We search among 15 crystals that contain tin for one with an effective hole mass of 3.0 mₑ. A difference of 0.1 mₑ is allowed. Each candidate is calculated in turn with rVV10 in VASP. Below is the minimum direct gap of each candidate, as found in earlier calculations.

```
candidate    structure  minimum direct gap (eV)
ZnSn3O4           P4mm                    1.608
SnS2              R-3m                    1.194
Ca2TiSnO6         P4mm                    2.573
Sn2SeS          Pmn2_1                    0.957
SnO             Pmn2_1                    2.057
HfSnN2F2         P-4m2                    1.492
ZrSn3S8          P-3m1                    1.369
Pt2Sn2Se5S3         Pm                    0.927
ScGeSnSbSe5       P3m1                    0.716
GeSnO2            P4mm                    2.083
BaSnO2          Cmc2_1                    1.332
GeSnF4            P2_1                    4.021
TiSnPb2O6         P4mm                    2.297
ZnGeSn2O4       P4/nmm                    0.956
PtSn2Se3S3          Cm                    0.928
```

Among crystals that contain tin, a larger minimum direct gap mostly goes with a larger effective hole mass. Earlier results show this. It guides our choice.

The search begins with ZrSn3S8, which gives 0.7 mₑ.

The result is too low. A crystal with a larger minimum direct gap should help. We choose GeSnF4, at 4.021 eV, and get 3.0 mₑ.

This is the crystal we want. It took two runs to find it.